# Finding the biaxial strain in the (0001) plane that gives V2O3 (R-3m) a chosen strain normal to the plane

Calculations with PET-MAD-S 1.6 in UPET seek the biaxial strain in the (0001) plane at which the strain normal to the plane of V2O3 (R-3m) equals 1.85 %, within 0.30 %. Runs can be made at -1.6, -0.8, +0.8 and +1.6 % only.

The first run is made at +1.6 %. The result is -2.90 %. The last result was too low. In general, a crystal that is stretched in a plane usually gets thinner across it. This led to -0.8 % as the next setting, with a result of 1.74 %. This is within the tolerance, and the search ended.